At what strain along [100] under uniaxial stress is the density of ZrTiPb2O6 (P4mm) equal to 7.500 g/cm³, within 0.006 g/cm³? We answer with PBE runs in VASP. Runs are possible only at -1, 0, +1 and +2 %.

Start at +2 %: the result is 7.616 g/cm³. Result of the first run: too high, at the end of the range. Hence the search continues on the one remaining side, with 0 %, which gives 7.557 g/cm³. Still short of the target in the right direction, we move further to -1 %. It yields 7.500 g/cm³. The result meets the target 7.500 g/cm³ within the tolerance, so no further run is needed.

For reference, all runs of this exercise are tabulated below in the order performed.

| strain (%) | density (g/cm³) |
|---|---|
| 2 | 7.616 |
| 0 | 7.557 |
| -1 | 7.500 |